Which biaxial strain in the (0001) plane gives ScZnInO4 (R3m) the desired minimum direct gap

For ScZnInO4 (R3m), we search for the biaxial strain in the (0001) plane that gives a minimum direct gap of 2.24 eV within 0.01 eV. The runs use r2SCAN+rVV10 in VASP. All geometries had been optimized with PBEsol before this work. Calculations are available only at 0, +1, +2 and +3 %.

We start at 0 %. This gives 2.29 eV. The search began at an end of the available settings. That result exceeds the target. The next candidate is +2 %, on the only side left. It yields 2.24 eV. The target is reached within the tolerance. In total, two runs were made.